Search for a specified formation energy in crystals that contain tungsten

Using PBEsol in GPAW, we calculate the formation energy of 9 crystals that contain tungsten one by one until a value of -0.341 eV/atom, within 0.080 eV/atom, is found. For each candidate, the mean atomic mass is available in advance, as listed below.

| candidate | structure | mean atomic mass (u) |
|---|---|---|
| HfWO5 | Pm | 63.19 |
| V2Ni9W | R3m | 67.83 |
| TaW2Mo3 | Cmm2 | 139.41 |
| Pt6WMo2 | C2/m | 171.80 |
| WSiO5 | I4mm | 41.70 |
| Mg2CdWO6 | Imm2 | 44.09 |
| Zr7WN8 | P-3m1 | 58.40 |
| W2SiGe3 | Amm2 | 102.28 |
| ZrWTe8 | P422 | 129.59 |

Earlier results for crystals that contain tungsten show that those with a higher mean atomic mass mostly have a higher formation energy. This guides the choice of candidates. HfWO5 is calculated first and gives a formation energy of -2.636 eV/atom. To raise the result, we select Pt6WMo2, with a higher mean atomic mass of 171.80 u. Its value is -0.385 eV/atom. This matches the target of -0.341 eV/atom, so the search ends with this crystal.